Candidates among crystals of four elements for a required elastic constant C33

Among 11 crystals of four elements, a crystal with an elastic constant C33 of 78 GPa (tolerance 8 GPa) is sought. Candidates are calculated one after the other with SevenNet-l3i5 using SevenNet 0.13.0. For each candidate, the mean nearest-neighbour distance from earlier calculations is given in the table below.

| candidate | mean nearest-neighbour distance (Å) |
|---|---|
| Ca2ZnCdO4 (P4/mmm) | 2.3432 |
| Li2PbTeO6 (R3) | 1.9935 |
| SiSnPbC (P3m1) | 2.2255 |
| MgCdSn2O6 (R3) | 2.0946 |
| Nb3SnPb2O9 (P4/mmm) | 2.2204 |
| AlInBiAs (R3m) | 2.6295 |
| Mg2Ga3InO8 (R-3m) | 2.0259 |
| Mn2Cd2Te3Se (P3m1) | 2.8798 |
| In3AgP2Te2 (P-4m2) | 2.6824 |
| Zn4SiGeO8 (P3m1) | 1.8340 |
| Ba2TiRuO6 (P4/mmm) | 2.1820 |

Earlier results for crystals of four elements show that a larger mean nearest-neighbour distance mostly goes with a lower elastic constant C33. This is used to guide the choice of candidates.

For Ba2TiRuO6, the first candidate, an elastic constant C33 of 259 GPa is calculated.

Since the result is too high, a larger mean nearest-neighbour distance is required. The candidate Mn2Cd2Te3Se (2.8798 Å) gives 73 GPa.

The target, 78 GPa, is met by this crystal, which is therefore the one sought.